At which biaxial strain in the (0001) plane does the band gap of MgGeN2 (R3m) reach 0.414 eV, within 0.010 eV? Calculations with revPBE+D3(BJ) in Quantum ESPRESSO answer this. The crystal structures had been relaxed with PBEsol before these calculations. Runs can only be done at -0.75, 0, +0.75 and +1.5 %. Nothing in between is available.

Starting at 0 %, the calculation returns 0.338 eV. With the value too low and no trend from one run, the next calculation at +0.75 % gives 0.267 eV. A straight line through the two latest runs crosses the target at about -0.80 %. The run at -0.75 %, nearest to this, gives 0.414 eV. The run at -0.75 % gives 0.414 eV, which meets the target, after three runs in total.